# In search of the right share of Zn replaced by Mg: the shear modulus of ZnO (rock salt)

At which share of Zn replaced by Mg does the shear modulus of ZnO (rock salt) reach 100.8 GPa, within 2.0 GPa? Calculations with MACE-MPA-0 in MACE 0.3.16 are used to answer this question. Calculations are available only at the following settings: 0, 25, 50, 75 and 100 %.

An initial run is made at 0 %, and it gives 67.0 GPa. The search began at the very edge of the available settings, and that first result fell short. The next step was therefore 50 %, and it produced 87.2 GPa. On a linear estimate from the last two runs, the target lies near 84 %. The nearest setting on offer is 75 %, with a result of 99.9 GPa. The result falls within the tolerance, which concludes the search.